Our target is a minimum direct gap of 1.671 eV for ZrSiS4 (I4_1/amd), within 0.006 eV. We vary the pressure and calculate each setting with LDA in ABINIT. These calculations start from structures that we relax beforehand with HSE06. At present the workflow accepts just the settings 0, 1, 2 and 4 GPa.

The first result is 1.611 eV, at 0 GPa.

At the outermost setting the first run gives a value that is too low. The remaining candidates all lie on one side, and the next run, with 1 GPa, gives 1.641 eV.

By a linear estimate, the target lies at about 2.0 GPa. The run at 2 GPa, the nearest available setting, gives 1.673 eV.

The value is close enough to 1.671 eV, so no further runs follow.